Selection of crystals that contain gallium by effective hole mass

Which of 12 crystals that contain gallium has an effective hole mass of 1.45 mₑ, within a tolerance of 0.05 mₑ? To answer this, the effective hole mass is computed for each candidate in turn with PBEsol in Quantum ESPRESSO.

The table below lists the band gap of every candidate, taken from earlier calculations.

```
candidate	band gap (eV)
Sc2Al2GaInN6 (P1)	2.0
AlGa4InN6 (Cm)	1.4
Ga5As3P2 (R3m)	0.8
Y2GaInO6 (P-6m2)	2.3
GaBPN (P3m1)	0.4
ScAl2Ga3N6 (P-4m2)	2.4
Y2Sc4AlGaN8 (P1)	0.5
Na2GaH4ClO4 (P4/nmm)	4.1
La2AlGaO6 (P4/mbm)	3.5
Al2Ga3As5 (Imm2)	0.9
NaLiGa2Te4 (P-42c)	0.9
AlGa5As3P3 (Pm)	1.1
```

The choice of candidates rests on earlier findings for crystals that contain gallium, according to which their band gaps and effective hole masses mostly increase together.

The first candidate is AlGa4InN6, and its effective hole mass comes out at 0.49 mₑ. The value lies below the target. The next candidate is therefore Y2GaInO6, with a larger band gap of 2.3 eV, and its calculation yields 1.15 mₑ. A linear estimate based on the last two calculations gives a band gap of approximately 2.7 eV. The search continues with ScAl2Ga3N6, whose band gap of 2.4 eV is the nearest available, and obtains 0.77 mₑ. Against the expectation from the rule of thumb, ScAl2Ga3N6 gives a value further from the target. The band gap is therefore not the sole factor, and the search proceeds. Since the value falls short of the target, the search turns to a crystal with a larger band gap, namely La2AlGaO6 (3.5 eV). The result is 1.43 mₑ. With this value the search is complete, as this crystal meets the requirement.